Fermi velocity of AlCo (CsCl type) as a function of biaxial strain in the (001) plane

This search determines the biaxial strain in the (001) plane that brings the Fermi velocity of AlCo (CsCl type) to 3.13 ×10⁵ m/s (tolerance 0.01 ×10⁵ m/s). Each run is a PBE calculation in Quantum ESPRESSO. Runs are available only at -1, -0.5, 0, +0.5 and +1 %.

The search starts at 0 %, where the value is 3.10 ×10⁵ m/s. The result is below the target. To learn the direction, a run at −1 % follows, which gives 3.13 ×10⁵ m/s. The value falls inside the tolerance, and the search ends here.